Finding the pressure that gives Ba2ZrTiO6 (Pmm2) a chosen lattice parameter b

The lattice parameter b of Ba2ZrTiO6 (Pmm2) is to be brought to 8.0839 Å, within 0.0080 Å, by choosing the pressure. PBE calculations in the unnamed plane-wave code are used. Runs can be made at 0, 3, 6, 9 and 12 GPa only.

The search starts at 0 GPa. This gives 8.1733 Å.

So far the value was too high. The search moved to 6 GPa because pressure usually shortens the lattice parameters. This run gave 8.0871 Å.

The value is within the tolerance of the target, so the search stopped.